# Band gap of Si (P6_3/mmc) as a function of biaxial strain in the (0001) plane

For Si (P6_3/mmc), the biaxial strain in the (0001) plane is to be found at which the band gap equals 0.9 eV to within 0.1 eV. The question is answered by calculations with SCC-DFTB, using DFTB+. No settings other than 0, +1.2, +2.4 and +3.6 % were considered in the calculations.

A first run is made at 0 %. It gives 1.3 eV. The extreme setting used first gave too high a value. Consequently, only the settings on one side were left to be tried, and the run with +1.2 % followed, yielding 1.1 eV. A straight line through the last two runs reaches the target at about +2.4 %. The nearest available setting is +2.4 %, which gives 0.9 eV. This value lies within the tolerance, so the search was concluded after three runs.